Goal: a density of states near the Fermi level of 1.35 states/eV per atom, within 0.03 states/eV per atom, among 14 crystals of space group P4/mmm that contain gold. Method PBE, program FLEUR MaX-R8.1, one crystal per run. Before the runs, all structures had been relaxed with PBEsol. Listed below: candidates and mean atomic mass (known beforehand).

```json
[
  {"candidate": "BaMnAu2", "mean atomic mass (u)": 146.55},
  {"candidate": "InAuPd6", "mean atomic mass (u)": 118.79},
  {"candidate": "Ag2Au3", "mean atomic mass (u)": 161.33},
  {"candidate": "LiCdAu6", "mean atomic mass (u)": 162.65},
  {"candidate": "Ag3Au", "mean atomic mass (u)": 130.15},
  {"candidate": "InAu", "mean atomic mass (u)": 155.89},
  {"candidate": "LaMnAu2", "mean atomic mass (u)": 146.95},
  {"candidate": "TiCu2Au", "mean atomic mass (u)": 92.98},
  {"candidate": "TiAg2Au", "mean atomic mass (u)": 115.14},
  {"candidate": "Mn2CoAu", "mean atomic mass (u)": 91.44},
  {"candidate": "CdAuPd6", "mean atomic mass (u)": 118.49},
  {"candidate": "Ga2FeAu", "mean atomic mass (u)": 98.07},
  {"candidate": "V2FeAu", "mean atomic mass (u)": 88.67},
  {"candidate": "InAg6Au", "mean atomic mass (u)": 119.88}
]
```

The choice of candidates relies on earlier results for crystals of space group P4/mmm that contain gold, in which a higher mean atomic mass has mostly come with a lower density of states near the Fermi level. Began with Ga2FeAu, which gives 0.48 states/eV per atom. This is too low, so the next candidate has a lower mean atomic mass: V2FeAu, with 88.67 u. It gives 1.36 states/eV per atom. Accepted as the crystal looked for. Total: two runs.